To find a minimum direct gap of 10.44 eV, within 0.20 eV, among 12 crystals of three elements, we calculate the minimum direct gap of single candidates in turn, with HSEsol in VASP. The crystal structures used here had been relaxed beforehand with PBEsol.

The table below lists the mean atomic mass of each candidate, which is already known.

```
candidate     structure  mean atomic mass (u)
LiHF2              R-3m                 11.49
CuInS2             P3m1                 60.62
CsLaTe2            R-3m                131.75
CsKSe      half-Heusler                 83.66
GaAgO2         P6_3/mmc                 52.40
BaPb2P2           P-3m1                122.74
Li3ICl2          I4/mmm                 36.44
IrSbSe           Pca2_1                130.98
Ti3SiGe4          P-43m                 57.78
Ta2Hg2O7          Fd-3m                 79.55
Li2ZnGe           F-43m                 37.97
Mg3ZnO4            R-3m                 25.29
```

For crystals of three elements, earlier results suggest that mean atomic mass and minimum direct gap mostly move in opposite directions. A candidate with a higher mean atomic mass is therefore likely to have a smaller minimum direct gap, and we choose accordingly.

1. Our first candidate, CsKSe, has a minimum direct gap of 3.19 eV.
2. Since we are below the target, we choose a crystal with a lower mean atomic mass. LiHF2, at 11.49 u, gives 10.46 eV.

This is the crystal we were looking for, and the search ends here after two runs.